Runs with PET-MAD-S 1.6 in UPET 0.3.1 are used to find the biaxial strain in the (010) plane at which In4Au (Ccce) reaches an in-plane stress of 0.8 GPa. A deviation of up to 0.1 GPa is accepted. Calculations are available only at -2, -1, +1 and +2 %.

The first run is at -2 %. It gives -1.4 GPa. A result that is too low calls for a change of setting. The change is chosen because more stretching needs more tensile stress. -1 % is taken next. It yields -0.6 GPa.

A straight line through the last two runs reaches the target at about +0.8 %. The nearest available setting is +1 %. It gives 0.5 GPa. The last two runs define a straight line. It meets the target at about +1.5 %. The next run is at +2 %, the nearest available setting, and gives 0.8 GPa. The result matches the target of 0.8 GPa within the tolerance. No further run is needed.